The aim is to identify, among 11 crystals of space group P-4m2 that contain nitrogen, a crystal whose transverse speed of sound is 2.97 km/s within 0.10 km/s. Calculations with PET-OMAD-S in UPET are performed on one candidate at a time. The mean atomic mass of each candidate is already known and is listed in the following table.

| candidate | mean atomic mass (u) |
|---|---|
| GaIn3As2N2 | 74.01 |
| Al4SbP2N | 38.21 |
| Al2AsN | 35.72 |
| Pt2BrN | 121.02 |
| Al3InAs2N2 | 46.70 |
| GaAl3N4 | 25.84 |
| Ni2HN | 33.10 |
| AlBN2 | 16.45 |
| GaBN2 | 27.14 |
| InBN2 | 38.41 |
| Ni2NF | 37.60 |

Prior results for crystals of space group P-4m2 that contain nitrogen suggest that the transverse speed of sound is mostly lower where the mean atomic mass is higher, and the search makes use of this relation.

The search begins with GaAl3N4, for which the calculation gives 5.26 km/s. The value lies above the target. The next candidate is therefore GaIn3As2N2, with a higher mean atomic mass of 74.01 u, and its calculation yields 2.20 km/s. Since the value falls short of the target, the search turns to a crystal with a lower mean atomic mass, namely Al3InAs2N2 (46.70 u). The result is 2.88 km/s. The result matches the target of 2.97 km/s, so this crystal is the one sought, found after three runs.